Finding the biaxial strain in its plane that gives Sb4Se3S3 (single layer) a chosen minimum direct gap

Target: a minimum direct gap of 1.704 eV for Sb4Se3S3 (single layer), within 0.010 eV. The setting to vary is the biaxial strain in its plane. All runs use HSE06 in VASP. Relaxation of the structures was done first, with PBE. Settings are fixed in advance. They are -1, 0, +1 and +2 %, and runs are possible at these only.

The first run is at 0 %. It gives 1.797 eV.

Too high so far. To find the direction, the next run is at −1 %. The result is 1.819 eV.

The value moved away from the target. So the search turns round, to +1 %. The result is 1.748 eV.

A linear estimate from the last two runs points to about +2.2 %. The closest setting that can be used is +2 %. The result there is 1.679 eV.

No setting meets the target. Its value, 1.704 eV, falls between the results for +1 % and +2 %. These two settings are neighbours. Both miss by more than the tolerance. +2 % comes closest, with 1.679 eV. Linear interpolation puts the target at about +1.6 %.